Using VASP with PBE, we looked for the biaxial strain in the (11-20) plane at which CdCu2Sn (P-6m2) attains a mean nearest-neighbour distance of 2.595 Å, accepting results within 0.002 Å. Runs are available at -1.2, 0, +1.2 and +2.4 % and at no other settings.

Our first calculation was done at 0 %. It yields 2.611 Å. The value so far is too high. Since stretching a crystal usually moves its atoms apart, the next run moved to −1.2 %, which gave 2.595 Å. This is close enough to 2.595 Å to satisfy the tolerance, and the search stops at this point.